## Finding the biaxial strain in the (0001) plane that gives Si3GeO8 (P3) a chosen minimum direct gap

For Si3GeO8 (P3), which biaxial strain in the (0001) plane gives a minimum direct gap of 7.51 eV, within 0.01 eV? We answer this with calculations in GPAW 26.7.0, using PBE0@PBE. All structures had first been relaxed with PBEsol, and the calculations were then done on them. A run may be requested at -2.4, -1.2, 0, +1.2 and +2.4 %, but not at any other setting.

Starting at 0 %, we obtain 7.47 eV. The result falls short of the target, but it does not tell us which way to go. A second run at -2.4 % gives 7.55 eV. A straight line through the last two runs reaches the target at about -1.2 %. The nearest available setting is -1.2 %, which gives 7.51 eV. That is close enough to the target to count, and the search ends here.

Taken together, the runs form the table below, arranged in the order in which they were made.

```
strain (%)	minimum direct gap (eV)
0	7.47
-2.4	7.55
-1.2	7.51
```